Screening crystals of space group P6/mmm for a target density

My aim is a crystal among 9 crystals of space group P6/mmm with a density of 6.80 g/cm³, give or take 0.20 g/cm³. I run PBE calculations in VASP for one candidate after another. The mean atomic mass of each candidate is already known and is listed below.

```
candidate	mean atomic mass (u)
Ga2PdS3	57
Ge3Sn4	99
SrHfSb2	127
NdPb2As3	131
TiTa2	137
HfBr	129
Li2TiO2	19
Hf4H3	102
TaAl2F	63
```

Among crystals of space group P6/mmm, earlier results show that a higher mean atomic mass mostly goes with a higher density. I let this guide which candidate to try.

1. The first candidate is TiTa2, with a density of 12.03 g/cm³.
2. Since the result is too high, I moved to Ga2PdS3, whose mean atomic mass is lower at 57 u. The result is 3.20 g/cm³.
3. Drawing a straight line through the two latest results suggests a mean atomic mass of roughly 90 u. The closest remaining crystal is Ge3Sn4, at 99 u, which yields 6.67 g/cm³.

This is the crystal I was looking for, so the search ends after three runs.